Among 10 crystals that contain chromium, a crystal is sought whose density equals 6.7 g/cm³ to within 0.1 g/cm³. Candidates are calculated one after the other with HSE06 in the unnamed plane-wave code.

For all candidates, the mean atomic mass is available beforehand. The values are as follows.

```
candidate	structure	mean atomic mass (u)
Cr2N	P-31m	39
CrWAsO	P4/nmm	82
CrMoP2	P-6m2	52
NbCrMo	Imma	80
ScCrO3	R3c	29
Cr3Ge	P6_3/mmc	57
Cr6GeSn	P-3m1	63
NbCr2	cubic Laves	66
CrPd4	I4/m	96
CrWSbO	P4/nmm	93
```

In earlier results for crystals that contain chromium, the mean atomic mass and the density mostly rise together: a higher mean atomic mass goes with a higher density. This is used to select candidates.

The first crystal calculated is CrWSbO, with the result 7.9 g/cm³. This is too high, so a crystal with a lower mean atomic mass is taken next: NbCrMo, whose mean atomic mass is 80 u. It gives 8.7 g/cm³. Contrary to expectation from the rule of thumb, the result for NbCrMo moved away from the target. The mean atomic mass is thus only a partial guide, and the search goes on. Since the value is too high, a candidate with a lower mean atomic mass follows, namely CrMoP2 with 52 u. The calculation gives 6.7 g/cm³. This crystal is therefore the one sought, and the search ends.